Using PBE in ABINIT, we search for the pressure at which the minimum direct gap of AlBAs2 (P-4m2) equals 0.70 eV to within 0.01 eV. Here the choice is limited: a run can be performed at 0, 2, 4 and 6 GPa, and at no other setting.

At 0 GPa, the first calculation gives a value of 0.73 eV.

A value that is too high at an end of the range tells us which way to go, since settings exist on one side only. The next step is 2 GPa, and this run gives 0.70 eV. Since this is within the tolerance of the target, the search ends at this point.